The aim was to find the biaxial strain in the (001) plane at which the mean nearest-neighbour distance of Ti3NiSi4 (Pm) reached 2.436 Å, within 0.001 Å. Calculations with PBEsol in the unnamed code were used to answer this. The workflow allowed runs at 0, +0.75, +1.5 and +2.25 % and at no other settings.

The first run, at 0 %, gave 2.427 Å. The current value was too low, and stretching a crystal usually moves its atoms apart. Accordingly, +0.75 % was chosen as the next setting. Its run gave 2.436 Å. The result lay close enough to the target of 2.436 Å, so the search stopped here.